For MoP (WC type), the aim is a mean nearest-neighbour distance of 2.4051 Å, within 0.0020 Å. The pressure is varied, and each setting is calculated with r2SCAN in the unnamed code. The accessible settings are limited to 0, 4, 8 and 16 GPa.

The search begins at 0 GPa, which yields 2.4531 Å. The value so far is too high. It is known that pressure usually brings the atoms closer together. The next run therefore uses 4 GPa, which gives 2.4399 Å. A linear estimate based on the two most recent runs gives about 14.5 GPa. The nearest setting available is 16 GPa, and the result there is 2.4055 Å. This meets the target of 2.4051 Å within the tolerance. Three runs were needed in total.